The target was a band gap of 0.546 eV, within 0.030 eV, among 13 crystals that contain selenium. Calculations used WC in GPAW, one candidate at a time. The geometries came from an earlier relaxation with LDA. Known values of the mean atomic mass for the candidates were as follows.

| candidate | structure | mean atomic mass (u) |
|---|---|---|
| ZnCd3Te3Se | R3m | 108.0 |
| ZnCd3TeSe3 | R3m | 95.9 |
| Cd2Hg3PbSe3S3 | P31m | 113.9 |
| CdHgSeS | P3m1 | 106.0 |
| ZnCd3Te2Se2 | Cmm2 | 102.0 |
| Li2SeO3 | Cc | 23.5 |
| CdHg3Pb2Se3S3 | P31m | 121.8 |
| Zn2Hg2Te2SeS | Pmm2 | 112.3 |
| ZnCd3Se4 | P-43m | 89.8 |
| ZnCd2Te2Se | Imm2 | 104.1 |
| Cd2Hg2Te2SeS | Pmm2 | 124.0 |
| HgPbSeS | P3m1 | 129.7 |
| Ag2Se | Cmcm | 98.2 |

For crystals that contain selenium, earlier results indicated that the band gap was mostly smaller when the mean atomic mass was higher. Candidates were picked on that basis.

1. First, Zn2Hg2Te2SeS was calculated. Its band gap came out as 0.000 eV.
2. Since the value fell short of the target, Ag2Se was chosen for its lower mean atomic mass of 98.2 u. Its result was 0.243 eV.
3. A linear estimate from the last two results placed the target near a mean atomic mass of 80.6 u. The closest candidate left was ZnCd3Se4, at 89.8 u, which gave 0.675 eV.
4. A straight line through the two latest results set the target near a mean atomic mass of 92.3 u, so ZnCd3TeSe3, at 95.9 u, was calculated next. It gave 0.565 eV.

This crystal met the target, so the search stopped here.